## Pressure as a control of the band gap in ZrMoO5 (I4mm)

This section locates, by r2SCAN calculations in VASP, the pressure for which the band gap of ZrMoO5 (I4mm) equals 1.31 eV within 0.02 eV. All structures used here were relaxed beforehand with PBEsol. Calculations are available only at 0, 4, 8 and 12 GPa.

We begin at 0 GPa, which gives 1.23 eV. Because the first run, at the end of the range, produced a value below the target, the search continued on the only side left. The run at 4 GPa gave 1.30 eV. The result meets the target of 1.31 eV within the tolerance, ending the search after two runs.